The aim is to identify the strain along [0001] under uniaxial stress for which the volume per atom of LiFe6SiGe3 (R3m) equals 12.488 Å³ to within 0.010 Å³. This is addressed by calculations with MACE 0.3.16 at the MACE-MPA-0 level. The set of settings for which runs are possible is limited to -3.6, -2.4, -1.2 and 0 %.

A first run at -1.2 % gives 12.580 Å³.

The last value was found to be too high. This points to the side of -2.4 %, because stretching a crystal usually gives it more volume, and a value of 12.484 Å³ was obtained with that setting.

The result therefore agrees with the target of 12.488 Å³ within the tolerance, so no further runs were made. In total, two runs were required.